We want the volume per atom of InP (zinc blende) to equal 25.5 Å³, within 0.5 Å³. The setting we vary is the share of P replaced by Sb. Each run is a PET-OMAD-S calculation in UPET 0.3.1. Keep in mind that only a few settings are available. They are 0, 25, 50, 75 and 100 %.

First we try 50 %. We obtain 29.7 Å³. This value is too high. One run does not tell us which way to go. So we make a second run at 75 %, which gives 32.1 Å³. A straight line through the two latest points crosses the target at roughly 6 %. So we go to 0 %, the nearest setting. This gives 25.4 Å³. This is within the tolerance. So the search stops here.